The minimum direct gap of SiS2 (I-42d) should reach 4.049 eV, within 0.009 eV. The biaxial strain in the (001) plane needed for this is found by G0W0@PBE calculations in ABINIT. Structural relaxation preceded these calculations and was done with LDA. The available settings are limited to -1.5, -0.75, 0, +0.75 and +1.5 %.

Starting at 0 %, the result is 4.130 eV. This is too high, and one run does not show which way to go. A second run at -0.75 % gives 4.084 eV.

A straight line through the two latest results meets the target near -1.32 %, so -1.5 % is run next. It gives 4.043 eV. This satisfies the target within tolerance, and the search ends.